Finding the biaxial strain in the (100) plane that gives HfTi3O8 (Cm) the strain normal to the plane we want

We now use the unnamed code and PBEsol to find out at what biaxial strain in the (100) plane the strain normal to the plane of HfTi3O8 (Cm) comes to -2.47 %, allowing a tolerance of 0.20 %. Each calculation has to use one of the settings listed here: -2, -1, +1 and +2 %.

We begin at -2 %, which gives 2.42 %. So far the value is too high. Since a crystal that is stretched in a plane usually gets thinner across it, the next setting to try is -1 %, which gives 1.23 %. Using a linear estimate based on the last two runs, the target should lie at about +2.1 %. We try +2 %, the nearest available setting, which gives -2.45 %. This is near enough to -2.47 %, so we stop after three runs.

To sum up, the following table gathers the runs described so far, listed in the order in which they were done.

| strain (%) | normal strain (%) |
|---|---|
| -2 | 2.42 |
| -1 | 1.23 |
| 2 | -2.45 |